Which of the 12 crystals of three elements has a refractive index of 1.985, within 0.040? To answer this, candidates were calculated one after another with PBE in VASP.

Values of minimum direct gap for each candidate, taken from earlier calculations, are listed below.

| candidate | minimum direct gap (eV) |
|---|---|
| LaBO3 (P2_1/m) | 4.28 |
| SrHfO3 (Imma) | 4.10 |
| BaMgF4 (P4/mmm) | 5.44 |
| Li8HfO6 (R-3) | 5.56 |
| Zn2SeS (P-4m2) | 1.48 |
| TiSiO4 (P-42_1m) | 1.58 |
| Y2MgS4 (P-6m2) | 1.96 |
| Mg3CdSe4 (P-43m) | 1.93 |
| AgHF2 (R-3m) | 1.66 |
| CdPtF6 (R-3) | 2.04 |
| Hf2SN2 (P6_3/mmc) | 1.97 |
| LaAlO3 (Imma) | 3.89 |

The selection relied on a trend seen in earlier results for crystals of three elements, in which a larger minimum direct gap usually accompanies a lower refractive index.

1. The first candidate, Li8HfO6, gave a refractive index of 1.825.
2. With the result below the target, the search moved to LaBO3, whose minimum direct gap is smaller at 4.28 eV, and obtained 1.920.
3. Since the value was too low, SrHfO3 was calculated next, its minimum direct gap of 4.10 eV being smaller. The result was 2.088.

On the basis of the results obtained so far and the rule that guided the search, the sought crystal should have a minimum direct gap between 4.10 eV and 4.28 eV. None of the untried candidates falls within this range. The closest value found was that of LaBO3, at 1.920.